We seek a crystal among 9 crystals that contain germanium with a density of 7.17 g/cm³, within 0.20 g/cm³. The density is computed for one candidate at a time. The calculations use PET-OMat-S in UPET 0.3.1.

The table below lists the known mean atomic mass of each candidate.

| candidate | structure | mean atomic mass (u) |
|---|---|---|
| Hf3TaSiGe | Ama2 | 136.2 |
| Ba2HfGeO6 | P4/mmm | 62.2 |
| Sc2GeTe2S2 | I-4m2 | 68.8 |
| SiGeC | C2/m | 37.6 |
| BeGeAsP | Pm | 46.9 |
| V3Ge | Cu3Au type | 56.4 |
| NiCuGe2 | Pnnm | 66.9 |
| Pt4GeS5 | R-3m | 101.3 |
| Ge3C | P6_3mc | 57.5 |

The choice rests on earlier results for crystals that contain germanium. There, a higher mean atomic mass mostly comes with a higher density. First candidate: SiGeC, with a density of 4.27 g/cm³. This is too low. So a crystal with a higher mean atomic mass comes next. That is Sc2GeTe2S2, with a mean atomic mass of 68.8 u. It gives 4.60 g/cm³. Too low. The next candidate needs a higher mean atomic mass. We take Pt4GeS5, at 101.3 u. The result is 10.16 g/cm³. Conclusion: the search finds no crystal. The target is 7.17 g/cm³. By the results and the search rule, this requires a mean atomic mass between 68.8 u and 101.3 u. No untried candidate has a mean atomic mass in that range. Sc2GeTe2S2 came closest, with 4.60 g/cm³.